Finding the pressure at which Mg2ZnO3 (Pmmm) reaches a given density

In this exercise we look for the pressure at which Mg2ZnO3 (Pmmm) has a density of 4.60 g/cm³, within 0.01 g/cm³. The calculations are done with MACE-MPA-0 in MACE. The setting cannot be varied freely here, because results can be obtained at 0, 1.5, 3, 4.5 and 6 GPa and at no other values.

Starting at 0 GPa, we find 4.56 g/cm³. So far the value is too low. Since pressure raises the density, the next setting should lie on the side that corrects this, and we therefore try 3 GPa, which gives 4.64 g/cm³. A straight line through the last two runs reaches the target at about 1.5 GPa. The nearest available setting is 1.5 GPa, and it gives 4.60 g/cm³. This is within the tolerance of the target, so the search ends here.